**Finding a crystal with a target minimum direct gap among crystals of space group P-3m1**

The task is to find, among 13 crystals of space group P-3m1, a crystal with a minimum direct gap of 1.7 eV within 0.1 eV. We calculate one candidate after another with HSE06, using VASP. For the geometry, we rely on a prior relaxation with r2SCAN. Each candidate comes with a known mean atomic mass, listed in the table below.

```
candidate,mean atomic mass (u)
MgAl2C2,20.46
SiCO4,17.35
SrAg2S2,73.50
Mg2ZnN2,28.40
ScBiO3,60.39
SrAg2Te2,111.71
Sc2Al3InN6,30.81
Si5Ge,35.51
InAu2BiO4,97.72
Pb3TeSe2,151.19
SrAg2Se2,92.26
CdPb2Te3,151.60
Hf2SN2,83.41
```

Among crystals of space group P-3m1, a higher mean atomic mass mostly goes with a smaller minimum direct gap, according to earlier results. This guides which candidate I pick next.

The search opens with InAu2BiO4, which gives 2.8 eV. Because the result is too high, we move to a higher mean atomic mass and choose Pb3TeSe2 (151.19 u). Its result is 1.0 eV. With the result below the target, we turn to a lower mean atomic mass. The candidate SrAg2Te2 has a mean atomic mass of 111.71 u and gives 1.7 eV. That is close enough to 1.7 eV, and the search ends with this crystal.